The task is to find, among 10 crystals that contain zinc, a crystal with a Young's modulus of 206 GPa, give or take 6 GPa. We compute the candidates one by one with PET-OMat-S in UPET. We already have the volume per atom of every candidate from earlier calculations. The table shows them.

\begin{tabular}{lrr}
\hline
candidate & structure & volume per atom (Å³) \\
\hline
Sr2ZnAsP & Cmc2\_1 & 26.72 \\
Mg3ZnBe2Cd2S8 & P2 & 20.94 \\
Zn2Ni6C & Fm-3m & 10.80 \\
MgZnSn & half-Heusler & 22.48 \\
Zn4Hg4SeS7 & P3m1 & 23.91 \\
ZnO & P4\_2/mnm & 12.98 \\
MgZnO2 & P-4m2 & 12.32 \\
YZn2InSi2N6 & P1 & 12.41 \\
Ta2ZnO6 & P4\_2/mnm & 11.87 \\
ZnPt & P4/mmm & 14.62 \\
\hline
\end{tabular}

We use a trend from earlier results for crystals that contain zinc: where the volume per atom is larger, the Young's modulus is mostly lower.

We start with ZnO, which gives 96 GPa. Since the result is too low, the next candidate has a smaller volume per atom: Zn2Ni6C, at 10.80 Å³, giving 202 GPa. That matches 206 GPa. The search ends after two runs.